The question addressed here is which of 9 point defects in crystals that contain scandium reaches a defect formation energy of 2.4 eV, with a tolerance of 0.5 eV. It is answered by calculating the defect formation energy with r2SCAN+D3(BJ) in the unnamed plane-wave code, candidate by candidate.

Previous calculations give the following values of the maximum shift of a host atom for the candidates.

```
candidate	crystal structure	defect	max. shift of a host atom (Å)
Sc3S2	R-3m	Ar interstitial, cell of 36 atoms	0.162
SrSc2O4	Cmcm	Sc vacancy, cell of 41 atoms	0.323
Sc2AlGaO6	R3	Sc vacancy (site 2 of 2), cell of 39 atoms	0.190
Sc2Au2GeSn	P-4m2	Sn interstitial, cell of 25 atoms	2.606
ScZnInO4	R3m	In-on-Zn antisite, cell of 49 atoms	0.142
Sc5N4	R-3m	Sc vacancy (site 1 of 3), cell of 35 atoms	0.124
Y3Sc2Al3O12	Ia-3d	Y-on-Sc antisite, cell of 80 atoms	0.116
KMgScN2	P-4m2	Mg vacancy, cell of 39 atoms	0.268
ScAlGa2O6	R3	Al vacancy, cell of 39 atoms	0.381
```

For point defects in crystals that contain scandium, previous results show a tendency for the defect formation energy to be higher where the maximum shift of a host atom is larger. This is used to guide the search.

1. The search begins with the Mg vacancy in KMgScN2, for which the calculated defect formation energy is 4.8 eV.
2. With the value too high, the Y-on-Sc antisite in Y3Sc2Al3O12 is chosen next for its smaller maximum shift of a host atom of 0.116 Å. The calculation returns 0.7 eV.
3. The straight line defined by the last two results meets the target at a maximum shift of a host atom of approximately 0.179 Å. The next calculation is therefore for the Sc vacancy in Sc2AlGaO6, whose maximum shift of a host atom of 0.190 Å is the closest available, and it gives 13.6 eV.
4. That is too high, so the next candidate has a smaller maximum shift of a host atom: the Sc vacancy in Sc5N4, at 0.124 Å. It gives 2.5 eV.

With this result inside the tolerance, the crystal sought has been found after four runs.